Exercise: screening films that contain oxygen by ionisation energy

Among 10 films that contain oxygen, one with an ionisation energy of 2.594 eV, within 0.090 eV, is to be found. Candidates are calculated one by one with HSEsol in the unnamed code. A relaxation with r2SCAN preceded these calculations and provided the crystal structures.

The table below lists the band gap for each candidate, taken from earlier calculations.

| candidate | crystal structure | film | band gap (eV) |
|---|---|---|---|
| MgZn4O5(100) | C2/m | 4.3 Å | 1.14 |
| MgTiO3(0001) | R-3 | 4.6 Å | 5.03 |
| CdO(001) | P4_2/mnm | 7.2 Å | 1.76 |
| NaIO4(001) | I4_1/a | 11.4 Å | 4.02 |
| Mg3Zn2CdO6(10-10) | P31m | 14.9 Å | 3.13 |
| LiNbO3(001) | C2/c | 14.7 Å | 4.10 |
| TaVO5(010) | P2_1/m | 9.3 Å | 2.67 |
| Cs2O(11-20) | R-3m | 4.1 Å | 1.67 |
| TiZnO3(0001) | R-3 | 9.2 Å | 4.87 |
| ThSiO4(110) | I4_1/amd | 12.6 Å | 5.83 |

We can be guided by a trend seen before in films that contain oxygen: those with a larger band gap mostly have a higher ionisation energy.

For the first candidate, TiZnO3(0001), we obtain an ionisation energy of 7.459 eV. The result is above the target. The next candidate should have a smaller band gap, so we take Cs2O(11-20) (1.67 eV) and obtain 2.588 eV. We have found the crystal we were looking for, which ends the search.